For 10 crystals of four elements, the aim was to find one with a mean nearest-neighbour distance of 2.4849 Å, within 0.0200 Å. The mean nearest-neighbour distance was obtained one candidate at a time, with PET-OMat-S in UPET 0.3.1. Known values of the mean atomic mass for all candidates are listed below.

```
candidate	structure	mean atomic mass (u)
Ba2LaAg3O7	Pmmm	65.32
CrAlMoC	P6_3mc	46.73
Al2GaBN4	Cm	23.82
Ti4NbCrN6	P-3m1	35.03
Si4GeSn2C5	Cm	40.20
Y2Sc3InSb6	Cm	96.50
Fe4Co3Ni3Pd2	P321	65.76
Ti3CrMo2N6	P-6	39.29
Sr2CdWS6	I4/m	66.39
NiCuSbAs	P3m1	79.73
```

The candidates were chosen with the help of earlier results for crystals of four elements, in which a higher mean atomic mass mostly goes together with a larger mean nearest-neighbour distance. The search was started with Ti4NbCrN6, which gave 2.1166 Å. Too low a result was obtained, and the next candidate, Fe4Co3Ni3Pd2, was picked for its higher mean atomic mass of 65.76 u. Its result is 2.4848 Å. This lies within the tolerance, and the search was stopped after two runs, with this crystal as the result.